The pressure required for a target mean nearest-neighbour distance of BaSrCoNiO5 (Pmmm)

At which pressure does the mean nearest-neighbour distance of BaSrCoNiO5 (Pmmm) reach 2.0405 Å, within 0.0020 Å? PBE calculations in Quantum ESPRESSO answer this. Calculations are available only at the following settings: 0, 2, 4, 6 and 8 GPa.

Starting at 0 GPa, the value comes out as 2.0641 Å. The value so far is too high. Since pressure usually brings the atoms closer together, the next run uses 4 GPa, which gives 2.0477 Å. A straight line through the last two runs reaches the target at about 5.8 GPa. The nearest available setting, 6 GPa, gives 2.0402 Å. This is within the tolerance, which ends the search after three runs.